Matching a required shear modulus within a set of crystals of the CsCl type

Among 8 crystals of the CsCl type, I look for a shear modulus of 22.69 GPa within 4.00 GPa. Each candidate is calculated in turn with rev-vdW-DF2 in VASP 6.6.1. Earlier calculations give the mean nearest-neighbour distance for each candidate, as summarised below.

| candidate | mean nearest-neighbour distance (Å) |
|---|---|
| AlRu | 2.5902 |
| AlCo | 2.4557 |
| AlIr | 2.6033 |
| RuSi | 2.5366 |
| YZn | 3.0724 |
| YIn | 3.2325 |
| TlI | 3.6380 |
| AlNi | 2.4918 |

I guide the selection by a trend seen in earlier results for crystals of the CsCl type: a larger mean nearest-neighbour distance mostly comes with a lower shear modulus.

A first calculation for TlI yields 9.70 GPa. With the result below the target, I move to YIn, whose mean nearest-neighbour distance of 3.2325 Å is smaller. The calculation gives 21.75 GPa. I therefore take this crystal as the one I was looking for, since its result meets the target within the tolerance. In total I made two runs.